**Locating the share of Te replaced by Se at which ZrTe (NiAs type) attains a given density**

We sought the share of Te replaced by Se at which the density of ZrTe (NiAs type) reaches 7.354 g/cm³ to within 0.020 g/cm³, using r2SCAN calculations in the unnamed code. Runs are available at 0, 33.3, 50, 83.3 and 100 % and at no other settings.

The first calculation, at 50 %, gave 7.296 g/cm³. The value is too low, and one point alone does not indicate the direction of the trend. A second run at 83.3 % gave 7.154 g/cm³. A linear estimate based on the last two runs places the target near 36 %. We therefore calculated at 33.3 %, the closest available setting, and obtained 7.359 g/cm³. With this value inside the tolerance, the search was concluded.

The runs set out above are listed again below, in the order in which they were completed.

| share replaced (%) | density (g/cm³) |
|---|---|
| 50 | 7.296 |
| 83.3 | 7.154 |
| 33.3 | 7.359 |